# NbW3Se8 (Pm): locating the share of Se replaced by S that yields a chosen lattice parameter c

The question is at which share of Se replaced by S the lattice parameter c of NbW3Se8 (Pm) reaches 12.67 Å, within 0.01 Å. Calculations with r2SCAN+D3(BJ) in VASP 6.6.1 are used to answer it. Calculations could be carried out only at the following settings: 0, 12.5, 62.5, 75 and 100 %.

The series began at 62.5 %, with a result of 12.25 Å.

The value falls short of the target, and one run alone does not indicate the direction. A second run at 75 % gave 12.21 Å.

Since the previous step led away from the target, 0 % was tried on the other side. The result was 12.70 Å.

Since the results at 0 % and 62.5 % bracket the target, 12.5 % was chosen next. The result was 12.67 Å.

The target is thus met within the tolerance, and the search concludes.